Screening crystals of space group C2 for a target effective hole mass

Which of these 14 crystals of space group C2 has an effective hole mass of 0.62 mₑ, within 0.08 mₑ? The effective hole mass is calculated with PBEsol in GPAW, one candidate at a time.

Here are the candidates together with their band gap, as found in earlier calculations.

```
candidate	band gap (eV)
Si2SeS3	2.60
Zr2Se3S	1.39
MgZn4CdSe6	1.24
Si5SnC6	1.30
Al2Ga2CdHgTe8	1.21
YScAl2N4	0.89
MgZn4CdTe6	1.23
Hf2Se3S	1.61
YInSi2O7	3.66
MgZn5O6	1.00
SiSnSe2S2	1.59
MgZn4CdS6	1.98
Al3In4As7	0.53
SnC2O6	2.70
```

Among crystals of space group C2, a larger band gap has mostly gone with a larger effective hole mass in earlier results. That is a useful guide for picking the next candidate. The first candidate is MgZn5O6, and its effective hole mass comes out as 0.53 mₑ. The value falls short, so the search turns to Al2Ga2CdHgTe8, whose band gap is larger at 1.21 eV. Its result is 0.23 mₑ. This does not follow the rule of thumb: Al2Ga2CdHgTe8 moves away from the target. Other factors besides the band gap play a part, so more candidates are tried. To bring the value up, a crystal with a larger band gap is needed. SiSnSe2S2, with a band gap of 1.59 eV, gives 0.62 mₑ. This crystal is within the tolerance, and the search is complete.